The task is to find the biaxial strain in the (0001) plane at which Si3Ge3N8 (R3) has a mean nearest-neighbour distance of 1.778 Å, give or take 0.001 Å. We use PBEsol in VASP and try one setting after another. Only -1.5, -0.75, 0, +0.75 and +1.5 % are available as settings for the runs, and any answer must be chosen from among them.

To get started, we calculate at 0 % and obtain 1.765 Å. Because the current value is too low, we need to push it the other way. Here a basic physical fact helps: stretching a crystal usually moves its atoms apart. Following it, we choose +0.75 % and obtain 1.772 Å. The last two runs define a straight line that crosses the target at around +1.39 %. At +1.5 %, the closest setting to that, the result is 1.778 Å. This is close enough to 1.778 Å to count as a match, so no further runs are needed. In total we made three runs.